I have 9 crystals of three elements to choose from and want one with a transverse speed of sound of 2.5 km/s, within 0.1 km/s. The transverse speed of sound is calculated with PET-OMAD-S in UPET 0.3.1, candidate by candidate.

For each candidate, the mean nearest-neighbour distance is known from earlier calculations and is given here.

```
candidate         structure  mean nearest-neighbour distance (Å)
GaBSb2                P-4m2                               2.3987
Na3SbS3                 R3c                               2.6204
ScZr3Ru4              Im-3m                               2.7808
CsPbBr3    cubic perovskite                               3.1797
V3Ga3N8                 P-6                               1.7910
NbSiC2                  R3m                               1.9540
TiTaC2               P4/mmm                               2.1798
ZnPtSn2               P-3m1                               2.6536
WSiSn                    Cm                               2.6566
```

I choose the next candidate using a trend from earlier results: in crystals of three elements, a larger mean nearest-neighbour distance mostly comes with a lower transverse speed of sound. First I calculate ZnPtSn2, which gives 1.5 km/s. The result lies below the target. Next I take TiTaC2, with a smaller mean nearest-neighbour distance of 2.1798 Å, and obtain 4.1 km/s. A linear estimate based on the last two results points to a mean nearest-neighbour distance of about 2.4714 Å. With 2.3987 Å, GaBSb2 is the closest candidate left. It gives 2.5 km/s. With this crystal I have found the one with 2.5 km/s, after three runs in all.